Finding the biaxial strain in the (100) plane that gives Zn2CdS3 (Imm2) its wanted band gap

The aim is to find the biaxial strain in the (100) plane at which Zn2CdS3 (Imm2) attains a band gap of 1.40 eV, to within 0.01 eV. Calculations with PBEsol in CP2K 2026.2 provide the answer. We restrict the runs to -0.5, 0, +0.5 and +1 %, and no intermediate settings are computed.

A first run at 0 % returns 1.46 eV. We need a second point to find the direction, as the result is too high. At +0.5 %, the calculation yields 1.40 eV. With this result inside the tolerance, the search concludes.